A crystal with the target effective electron mass among crystals that contain barium

To find which of 9 crystals that contain barium has an effective electron mass of 0.55 mₑ within 0.01 mₑ, I calculated the candidates one by one with GLLB-SC in GPAW 26.7.0. The crystal structures had been relaxed with PBEsol before these calculations. The band gap of each candidate is known from earlier calculations and is listed below.

```
candidate           band gap (eV)
Ba2ZrTiO6 (Fm-3m)           4.745
BaCuSF (P4/nmm)             3.144
BaTeSe (Fmmm)               1.135
BaSrHf2O6 (P4/mmm)          6.725
BaS (rock salt)             4.426
Ba3Te2Se (P3m1)             3.423
BaSeS (Cc)                  2.043
BaCa2F6 (P-3m1)            12.485
Ba2ZrPbO6 (P4/mmm)          1.471
```

For crystals that contain barium, earlier calculations show that the effective electron mass mostly rises with the band gap: a larger band gap usually comes with a larger effective electron mass. This guided my choice.

The first candidate is BaCa2F6, whose effective electron mass comes out as 0.57 mₑ. Because this is too high, I picked BaSrHf2O6 next, with a smaller band gap (6.725 eV). The calculation yields 0.55 mₑ. That is within the tolerance of the target, and I stopped the search at this crystal.